For Ga2TeSe (P-3m1), the aim was to find the biaxial strain in the (0001) plane at which the mean nearest-neighbour distance came to 2.4912 Å, to within 0.0010 Å. This was done by calculations with MACE-MPA-0+D3(BJ), using MACE 0.3.16. Calculations could be performed at -2, -1, 0, +1 and +2 %, and at these settings alone.

A first run was made at 0 %. It gave 2.4998 Å. The current result was too high. As stretching a crystal usually moves its atoms apart, the setting was moved to -2 %, where the value came out at 2.4881 Å. Because the target fell between the results obtained at -2 % and 0 %, the following run was made at -1 %. It gave 2.4937 Å. The search ended without success. Between the neighbouring settings -2 % and -1 % the result crossed the target of 2.4912 Å, but both values lay outside the tolerance. The nearer of the two was -1 %, at 2.4937 Å, and a straight line between them gave about -1.4 % for the target.

For reference, every run of this search is collected below in chronological order.

| strain (%) | mean nearest-neighbour distance (Å) |
|---|---|
| 0 | 2.4998 |
| -2 | 2.4881 |
| -1 | 2.4937 |